### Finding the biaxial strain in the (001) plane that gives La3Al2FeO9 (P4/mmm) a chosen volume per atom

At what biaxial strain in the (001) plane does the volume per atom of La3Al2FeO9 (P4/mmm) reach 10.685 Å³, within 0.030 Å³? We answer this with calculations using PET-OMat-S in UPET. Only the following settings are available for runs: -3.6, -2.4, -1.2 and 0 %.

At 0 %, the starting point, the result is 11.223 Å³. The value so far is too high. Since stretching a crystal usually gives it more volume, the next setting should be -1.2 %. The run at -1.2 % gives 11.046 Å³.

If the value changes linearly, the target lies at about -3.6 %. So we take -3.6 %, the nearest setting, and find 10.704 Å³. That is within the tolerance, and the search is complete.

The table below lists every run described above, in the order in which it was carried out.

| strain (%) | volume per atom (Å³) |
|---|---|
| 0 | 11.223 |
| -1.2 | 11.046 |
| -3.6 | 10.704 |